I looked for a crystal among 15 crystals that contain iodine with a volume per atom of 39.1 Å³, give or take 1.0 Å³. Each candidate was calculated in turn with PBEsol in VASP. For each candidate the mean atomic mass is already known and given here.

| candidate | structure | mean atomic mass (u) |
|---|---|---|
| Ta3SbSe16I2 | F222 | 99.18 |
| Cs2AgBiI4Br2 | I4/mmm | 125.01 |
| NaIO4 | I4_1/a | 35.65 |
| Pb2SbI | P3m1 | 165.76 |
| Na6I3N | Fm-3m | 53.26 |
| TlAgI2 | I4/mcm | 141.51 |
| CuAgI2 | P-4m2 | 106.30 |
| LuBi2IO4 | P4/mmm | 97.98 |
| Na2IF | P4/mmm | 47.97 |
| Cd2Bi2S4IBr | Cm | 97.78 |
| La3In4I | I4/mcm | 125.36 |
| KIF2 | R-3m | 51.00 |
| CsRbPb2I6 | Pmn2_1 | 139.42 |
| RbPbI2Br | Pmmm | 125.27 |
| KLiAgI3 | Pmm2 | 89.10 |

Among crystals that contain iodine, a higher mean atomic mass has mostly gone with a larger volume per atom in earlier results, so I let that guide which candidate to try.

1. I started with KIF2, which gives 23.3 Å³.
2. Below the target, so I went to a higher mean atomic mass. RbPbI2Br (125.27 u) gives 43.1 Å³.
3. A straight line through the last two results puts the target at a mean atomic mass of about 110.27 u. The nearest candidate left is CuAgI2 (106.30 u), and it gives 29.7 Å³.
4. By a straight line through the two latest results, the target lies near a mean atomic mass of 119.61 u. So next is Cs2AgBiI4Br2, at 125.01 u: 40.0 Å³.

This crystal fits the target within the tolerance, and I stopped the search after four runs.